## On the share of Ge replaced by Sn required for a given density of SiGe3O8 (P2/m)

The aim is to find the share of Ge replaced by Sn at which the density of SiGe3O8 (P2/m) equals 5.82 g/cm³, within a tolerance of 0.03 g/cm³. The calculations use PBE in the unnamed code. The set of settings at which calculations were possible is limited to 0, 33.3, 66.7 and 100 %.

Calculated at 0 %, the value is 5.56 g/cm³. A value that is too low at an extreme setting leaves only one direction open. Accordingly, 33.3 % was examined next, and it gave 5.83 g/cm³. The target is thus reached within the tolerance, and the search ends here. Interpolating between the calculated points, a value of exactly 5.82 g/cm³ would correspond to roughly 32.1 %.